The question is which of 9 crystals of space group P-3m1 reaches an effective electron mass of 0.710 mₑ, to within 0.020 mₑ. Each candidate is calculated separately with GLLB-SC, using GPAW. Before these calculations, the structures had been relaxed with PBE, which is a different method.

From earlier calculations, the minimum direct gap of every candidate is already known:

```
candidate   minimum direct gap (eV)
Sc2InN3                        2.46
Ba2MgBr6                       6.30
BaSrMg4P4                      2.99
BaCd2P2                        1.47
Ba2NF                          3.63
Cd2PbSe2S                      1.46
YScAl2O6                       7.29
Y2O3                           7.57
BaSrMg4Sb4                     2.53
```

To decide which candidate to try, we use what is known about crystals of space group P-3m1. Earlier results show that those with a larger minimum direct gap mostly have a larger effective electron mass. First, Sc2InN3 is calculated. The result is an effective electron mass of 0.478 mₑ. This is too low, so the next candidate should have a larger minimum direct gap. We take Ba2NF, whose minimum direct gap is 3.63 eV. It gives 0.702 mₑ. This result is within the tolerance, so this is the crystal being sought.